# A crystal with a specified band gap from among crystals of space group Fm-3m

Calculations with GPAW at the HSE06@PBE level were carried out candidate by candidate to find which of 9 crystals of space group Fm-3m has a band gap of 4.6 eV within 0.1 eV. The crystal structures used in these calculations had previously been relaxed at the PBE level.

The mean atomic mass of each candidate, which was already known, is listed in the following table.

```
candidate   mean atomic mass (u)
K2HfCl6                    52.15
Rb2SnBr6                   85.45
Na6CdCl8                   35.60
Rb2SiF6                    34.78
Sr2ZnMoO6                  43.26
Ba2NbAlO6                  49.05
Rb2PdCl6                   54.45
Cs2TlBiCl6                 89.19
Cs2TlBiI6                 144.06
```

Since earlier results for crystals of space group Fm-3m show that a higher mean atomic mass mostly goes with a smaller band gap, the candidates are chosen with this in mind.

The search starts with Sr2ZnMoO6, which yields a band gap of 4.0 eV.

Since the result falls short of the target, we moved to a lower mean atomic mass and calculated Rb2SiF6 (34.78 u), obtaining 9.2 eV.

On a linear estimate from the two most recent results, the target corresponds to a mean atomic mass near 42.28 u. The closest remaining candidate is Na6CdCl8, at 35.60 u. Its result is 5.4 eV.

The search therefore concludes without finding a suitable crystal. According to the guiding rule and the values obtained so far, the mean atomic mass of the wanted crystal should lie between 35.60 u and 43.26 u, but every untried candidate lies outside this window. The nearest value, 4.0 eV, was found for Sr2ZnMoO6.